The biaxial strain in the (0001) plane is varied until the mean nearest-neighbour distance of Zn2SeS (P3m1), calculated with Stillinger-Weber in LAMMPS 22 Jul 2025, lies within 0.0008 Å of 2.3976 Å. Calculations are available only at 0, +0.75, +1.5 and +2.25 %.

The search starts at 0 %, which gives 2.3819 Å. The value so far is too low. Since stretching a crystal usually moves its atoms apart, the next setting is +1.5 %, which gives 2.3920 Å.

A straight line through the last two runs reaches the target at about +2.33 %. The nearest available setting, +2.25 %, gives 2.3981 Å. The search therefore ends, since the result is within the tolerance.